I wanted to know at which share of Cl replaced by I the density of Cs2HgPdCl6 (I4/mmm) reaches 4.0 g/cm³, within 0.1 g/cm³. I answered this with calculations using PBE in the unnamed plane-wave code. The answer has to come from runs at 0, 16.7, 50, 83.3 and 100 %, as I cannot run at any other setting.

My first run was at 100 %, and the result is 4.9 g/cm³.
My first run used a setting at one end of the range, and its value came out too high. That leaves only the settings on one side, so I ran 50 % next. It gives 4.5 g/cm³.
Since the step went the right way but stopped short, I continued to 16.7 %, which gives 4.2 g/cm³.
The change went the right way but fell short. Going further, to 0 %, gives 4.0 g/cm³.
With this result the search is finished, after four runs in total.